### Selecting the biaxial strain in the (001) plane for a given density in MnCoTe2S2 (Pm)

For MnCoTe2S2 (Pm), the biaxial strain in the (001) plane is to be found at which the density equals 6.3 g/cm³ within 0.1 g/cm³. To this end, a series of calculations is performed in UPET with PET-OMat-S. Runs were possible at 0, +1.2, +2.4 and +3.6 % only, and the discussion below is confined to these settings.

The first calculation, at +1.2 %, gives 6.6 g/cm³. At +3.6 %, the calculation gives 6.3 g/cm³. This setting was selected because the preceding value was too high and because stretching a crystal usually lowers its density. The deviation from the target is within the tolerance. The search is accordingly complete after two runs.